The goal is a crystal with a volume per atom of 11.72 Å³, within 0.80 Å³, from a pool of 16 crystals of space group P-6m2. Calculations with PBE, run in VASP, check the candidates one by one. The following table lists the known mean atomic mass of each candidate.

```
candidate   mean atomic mass (u)
Co4GeP                     56.56
ZrTiN2                     41.78
LiCo6N4                    37.87
Al5Co3Rh2                  51.75
Er4In13Ni9                103.46
TiCo2Ag                    68.40
La2HfN2O2                  73.76
Cs4SnPBr3                 102.34
Y2BeP2S                    46.81
BaMn2PbO6                  55.04
AgAu4Sb                   169.59
Al2NiAg                    55.13
La4As2O3                   83.72
SrPbP                     108.60
LiMgCo12P8                 44.83
CoCuSn2                    89.97
```

Earlier results for crystals of space group P-6m2 show that those with a higher mean atomic mass mostly have a larger volume per atom. This guides the choice of the next candidate. For LiCo6N4, the first candidate, the result is 8.49 Å³. The result is too low. Aiming higher, we pick a candidate with a higher mean atomic mass, namely Y2BeP2S with 46.81 u, and obtain 25.15 Å³. A straight-line estimate from the last two runs calls for a mean atomic mass of around 39.60 u. Next comes ZrTiN2, the nearest remaining candidate at 41.78 u, which gives 10.89 Å³. The value is below the target, so the next choice is LiMgCo12P8, with a higher mean atomic mass of 44.83 u, and it gives 11.29 Å³. That matches the target of 11.72 Å³ within the tolerance, so the search ends with this crystal.